# Setting the lattice parameter b of LaTiNO2 (Pmma) by pressure

At which pressure does the lattice parameter b of LaTiNO2 (Pmma) reach 3.80 Å, within 0.01 Å? Calculations with PBE in VASP 6.6.1 are used to find out. The available settings are limited to 0, 5, 10 and 15 GPa.

The search opens with a run at 0 GPa. The result is 3.86 Å. So far the result is too high, and pressure usually shortens the lattice parameters. That points to 5 GPa, and the run there gives 3.84 Å. By a linear estimate from the last two points, the target sits at about 15.0 GPa. The run at 15 GPa, the closest available, gives 3.80 Å. This is close enough to 3.80 Å, and the search ends.